The effective hole mass of crystals that contain mercury and how to select by it

The task is to pick from 9 crystals that contain mercury the one whose effective hole mass comes within 0.040 mₑ of 0.810 mₑ. Calculations with PBEsol in VASP 6.6.1 are run for one candidate at a time. We start from what earlier calculations have already established, namely the minimum direct gap of each candidate, given in the table that follows.

```
candidate   structure  minimum direct gap (eV)
MgZnHgTe3        Imm2                     0.67
Mg4ZnHgO6       P-3m1                     1.17
Mg2Hg2Te3S       Pmm2                     0.36
Zn3HgTe4       P6_3mc                     0.66
HgPtO2         P2_1/c                     0.96
BaMg2Hg3O6       C2/m                     2.10
Zn3HgTe4         Amm2                     0.50
HgPdP4             Pc                     0.59
Ga2HgTe4          I-4                     0.72
```

For crystals that contain mercury, earlier results indicate that minimum direct gap and effective hole mass mostly rise together: those with a larger minimum direct gap tend to have a larger effective hole mass. We let this steer the search.

The first candidate is Ga2HgTe4, and its effective hole mass comes out as 0.145 mₑ. The value lies below the target, so the next candidate should have a larger minimum direct gap. We take Mg4ZnHgO6, with 1.17 eV, and obtain 1.181 mₑ. A straight line through the last two results puts the target at a minimum direct gap of about 1.01 eV. Of the candidates left, HgPtO2 comes nearest with 0.96 eV, and it gives 0.817 mₑ. The result meets the condition, so this is the crystal sought, found after three runs.